The task is to identify which of 11 crystals that contain tin has a Debye temperature of 267.0 K within 10.0 K. Candidates are calculated one after another with r2SCAN+rVV10, using the unnamed plane-wave code. The following table lists the volume per atom of the candidates as determined in earlier calculations.

| candidate | volume per atom (Å³) |
|---|---|
| ZrTiSnPbO6 (R3m) | 13.39 |
| HfAl2SnO6 (P4/mmm) | 9.95 |
| SnTe (rock salt) | 31.71 |
| MgZnSn2O6 (R3) | 11.25 |
| TiSnPb2O6 (P4mm) | 13.08 |
| ZrTiSn2O6 (R3m) | 13.43 |
| Sn3PbTe4 (Pm-3m) | 32.36 |
| HfGeSn2O8 (Pm) | 12.87 |
| GeSn2Se2S (P3m1) | 24.92 |
| Sn3TeSeS (P3m1) | 27.65 |
| LuSc3Au4Sn4 (P-43m) | 22.61 |

Candidates were chosen with reference to earlier results for crystals that contain tin, which show that a larger volume per atom mostly goes with a lower Debye temperature.

The calculation for HfAl2SnO6, chosen as the first candidate, gives 653.2 K. With the result above the target, Sn3PbTe4 is selected next for its larger volume per atom of 32.36 Å³. This yields 217.7 K. The straight line through the latest two results reaches the target near a volume per atom of 29.82 Å³. SnTe, whose volume per atom of 31.71 Å³ is the closest of the remaining candidates, is calculated next and gives 231.3 K. This result is too low, so a crystal with a smaller volume per atom is taken next: Sn3TeSeS, with a volume per atom of 27.65 Å³. It gives 190.0 K. The rule of thumb is not followed by Sn3TeSeS, whose result moved away from the target. Factors other than the volume per atom therefore play a role, and the search is continued. A crystal with a smaller volume per atom is required because the result lies below the target. LuSc3Au4Sn4, with a volume per atom of 22.61 Å³, is calculated next and gives 272.8 K. This crystal is thus the one sought, and no further candidates were calculated. In total, five runs were made.